# Search among crystals that contain phosphorus by minimum optical phonon frequency

Which of 11 crystals that contain phosphorus has a minimum optical phonon frequency of 54.6 cm⁻¹, within 3.0 cm⁻¹, is determined by calculating the minimum optical phonon frequency for one candidate at a time with PET-OMAD-S in UPET 0.3.1.

The table below lists the bulk modulus of each candidate, taken from earlier calculations.

```
candidate,bulk modulus (GPa)
AlGaIn4P6 (Cm),70
BaMg2P2 (P-3m1),54
Al2AsP (Pmn2_1),75
AlIn2Sb2P (I-4m2),51
Al2PN (Pmn2_1),117
Ga3As2P (I-4m2),68
Al2InSbP2 (Cm),65
In5As3P2 (R3m),57
ZnSiAsP (P3m1),70
Cs4HgP2 (R-3m),15
AlGa2As2P (Imm2),70
```

The choice is guided by earlier results for crystals that contain phosphorus, in which a higher bulk modulus mostly came with a higher minimum optical phonon frequency.

The minimum optical phonon frequency of AlIn2Sb2P, taken first, comes out as 48.9 cm⁻¹. A higher bulk modulus is sought because the last value is too low. The candidate In5As3P2 (57 GPa) is taken and gives 32.0 cm⁻¹. Contrary to the rule of thumb, the value for In5As3P2 lies further from the target. The bulk modulus is therefore not the only factor, and the search goes on. As the last value lies below the target, AlGaIn4P6, with a higher bulk modulus of 70 GPa, follows. It yields 53.1 cm⁻¹. This is the crystal that was looked for. The search is concluded after three runs.